The aim is to find, among 10 point defects in crystals that contain gallium, one with a gap between filled and empty levels of 2.13 eV, give or take 0.10 eV. Candidates are calculated one by one with r2SCAN+D3(BJ) in the unnamed code.

Here is the distance to the site's neighbours for each candidate, taken from earlier calculations.

```
candidate   crystal structure                      defect  mean distance to neighbours (Å)
GaCuHg2S4                 I-4                      25% Ag                            2.510
GaInN2                     Cm   C-doped, cell of 36 atoms                            2.085
NbGaO4                   C2/m   S-doped, cell of 36 atoms                            2.249
Ga2In2As3P                R3m  Sn-doped, cell of 32 atoms                            2.589
Ga2O3                    C2/m   N-doped, cell of 30 atoms                            1.933
GaBiTeO6                 P312  Al-doped, cell of 54 atoms                            1.911
Ga3AlN4                  P3m1   O-doped, cell of 32 atoms                            1.998
Al2Ga2SnO8               C2/m                    4.17% Cl                            2.418
Ga4Te3S                    Cm  Fe-doped, cell of 32 atoms                            2.550
GaAs              zinc blende  Te-doped, cell of 54 atoms                            2.756
```

Previous results for point defects in crystals that contain gallium point to a simple pattern. Where the distance to the site's neighbours is larger, the gap between filled and empty levels is mostly smaller, and the search follows that. The first candidate is Sn-doped Ga2In2As3P, with a gap between filled and empty levels of 0.00 eV. Too low, so the next pick has a smaller distance to the site's neighbours. That is C-doped GaInN2, at 2.085 Å, and it comes out at 0.40 eV. Since the value falls short, we turn to Al-doped GaBiTeO6, with a smaller distance to the site's neighbours of 1.911 Å. The result is 2.90 eV. The last two results, taken on a straight line, suggest a distance to the site's neighbours of roughly 1.965 Å. Nearest to that among the rest is N-doped Ga2O3 (1.933 Å), giving 2.12 eV. That matches 2.13 eV closely enough, so this crystal is the one.